Finding the pressure that gives MgH2 (rutile) the wanted shortest interatomic distance

The goal is a shortest interatomic distance of 1.910 Å for MgH2 (rutile), within 0.006 Å. We vary the pressure and calculate each setting with PBEsol in the unnamed code. We pick the answer from 0, 0.9, 2.1, 4.5, 9, 15, 22.5 and 30 GPa, because those are the only settings we can run.

Our first run uses 0 GPa and returns 1.928 Å. The current value is too high. Physics tells us that pressure usually brings the atoms closer together. On that basis we pick 9 GPa next and get 1.825 Å.

The linear estimate from the last two runs points to about 1.57 GPa, so we run the nearest setting, 2.1 GPa, and get 1.898 Å. A straight line through the last two points meets the target at roughly 0.97 GPa. At 0.9 GPa, the nearest setting, we get 1.914 Å. The result falls within the tolerance, and we stop after four runs.